The aim is to identify, from 15 crystals of space group P4/mmm, a crystal whose maximum zone-centre phonon frequency without LO shift equals 352 cm⁻¹ with a tolerance of 20 cm⁻¹. Candidates are calculated one after another with MACE-MPA-0+D3(BJ) in MACE 0.3.16.

Previously computed values of the volume per atom are collected for all candidates in the following table.

```
candidate	volume per atom (Å³)
Ca2InSbO6	13.454
SrTi2SnO6	12.076
BaSc2HfO6	13.027
BaSrSO	24.655
Sr6SnPbO2	26.704
BaCaHf2O6	14.111
KScTi2O6	11.350
CsZr2BiO6	14.808
Cs2BaPbCl6	39.853
Ca2ZrTiO6	12.933
KLaSn2O6	13.566
BaSr2Hf3O9	14.192
BaTiSO2	15.993
SrCaHf2O6	13.789
Mg3ZnO4	9.508
```

Earlier results for crystals of space group P4/mmm indicate that those with a larger volume per atom mostly have a lower maximum zone-centre phonon frequency without LO shift, and this trend guides the choice of candidates.

The initial calculation, for SrTi2SnO6, returns a maximum zone-centre phonon frequency without LO shift of 760 cm⁻¹. Since the result lies above the target, the next candidate should have a larger volume per atom. The choice is BaSrSO (24.655 Å³), giving 228 cm⁻¹. The result is below the target, so BaTiSO2, with a smaller volume per atom of 15.993 Å³, is calculated next and gives 359 cm⁻¹. This crystal therefore meets the criterion of 352 cm⁻¹, and the search concludes after three runs.